The question here is the pressure at which the mean nearest-neighbour distance of Y2CuO4 (I4/mmm) comes to 2.091 Å, within 0.001 Å. It is answered by calculations with PBEsol in Quantum ESPRESSO. Calculations can be done at 0, 2, 4, 6 and 8 GPa and at no other setting.

A first calculation at 4 GPa yields 2.079 Å.

It is known that pressure usually brings the atoms closer together. With the current value too low, the search continues at 0 GPa, which yields 2.092 Å.

The result lies close enough to 2.091 Å, so the search stops after two runs.

Interpolation between the runs places an exact value of 2.091 Å at about 0.31 GPa.